## NbS2 (CdI2 type): setting the work function with the number of layers

We want to find the number of layers at which NbS2 (CdI2 type) has a work function of 5.386 eV, give or take 0.002 eV. To find it, we run PBE+D3(BJ) calculations in the unnamed plane-wave code. The available settings are limited to 1, 2, 3 and 5 layers.

The first calculation is done at 3 layers. It comes out at 5.390 eV. Too high so far. To see which way the value moves, we make a second run at 1 layer, which gives 5.297 eV.

Between 1 layer and 3 layers the value passes the target. Trying 2 layers, inside that range, we get 5.385 eV. The result is close enough to the target, so we are done after three runs.